## Setting the density of Sb2TeS2 (I4/mmm) by means of the pressure

I searched for the pressure at which the calculated density of Sb2TeS2 (I4/mmm) equals 6.06 g/cm³ within 0.03 g/cm³. All runs used PBE in GPAW 26.7.0. Only a fixed set of settings could be run, namely 0, 1.5, 3, 4.5 and 6 GPa.

My first calculation was made at 0 GPa and gave 5.60 g/cm³. The last result was too low, and because pressure raises the density, the following run used 1.5 GPa. It returned 5.76 g/cm³. A linear estimate from the last two results puts the target near 4.3 GPa. I used the closest available setting, 4.5 GPa, which gave 6.05 g/cm³. This is within the tolerance, so the search ended there after three runs.